### Biaxial strain in the (100) plane required for a target mean nearest-neighbour distance in AlIn2Sb2As (Imm2)

The biaxial strain in the (100) plane at which AlIn2Sb2As (Imm2) has a mean nearest-neighbour distance of 2.64 Å (tolerance 0.01 Å) is determined from a series of r2SCAN calculations with VASP 6.6.1. Calculations are available only at 0, +1.2, +2.4 and +3.6 %.

An initial calculation at 0 % gives 2.62 Å.

It is known that stretching a crystal usually moves its atoms apart. As the value so far is too low, the search continued with +2.4 %. The result was 2.66 Å.

By a linear estimate from the two latest runs, the target lies at about +1.2 %. The run is made at +1.2 %, the nearest possible setting, and gives 2.64 Å.

The deviation from the target 2.64 Å is within the tolerance, so the search stops here.